A shear modulus of 45.05 GPa, within 3.00 GPa, is the target. The 14 candidates are crystals that contain phosphorus, and each is calculated individually with PBEsol in the unnamed plane-wave code.

For each candidate, the formation energy is available from earlier calculations. The table that follows gives these values.

| candidate | structure | formation energy (eV/atom) |
|---|---|---|
| Ca3Ag3AsP2 | P-62c | -0.810 |
| CuAg2PS4 | I-4 | -0.241 |
| Al3CuP2Te2 | P-4m2 | -0.402 |
| In5AsP4 | I-4 | -0.205 |
| AlGa2In3As3P3 | Cm | -0.250 |
| Al4Ga2Sb3AsP2 | Pm | -0.229 |
| TaSiP | P4/nmm | -0.720 |
| MgCdSn2P4 | I-4 | -0.196 |
| AlP | zinc blende | -0.579 |
| ZnSnAsP | R3m | -0.139 |
| Al6Sb3AsP2 | P31m | -0.256 |
| In5SbAsP3 | R3m | -0.145 |
| SrZrNi4P4 | C2/m | -0.920 |
| TaWMo2P4 | Pmm2 | -0.753 |

Among crystals that contain phosphorus, a higher formation energy mostly goes with a lower shear modulus, as earlier results show. The search uses this to choose the next candidate.

1. Beginning with SrZrNi4P4, the calculated shear modulus is 89.44 GPa.
2. Since the result is too high, AlP is chosen next for its higher formation energy of -0.579 eV/atom. It yields 45.67 GPa.

With this result, the target of 45.05 GPa is met within the tolerance. The crystal sought has thus been found.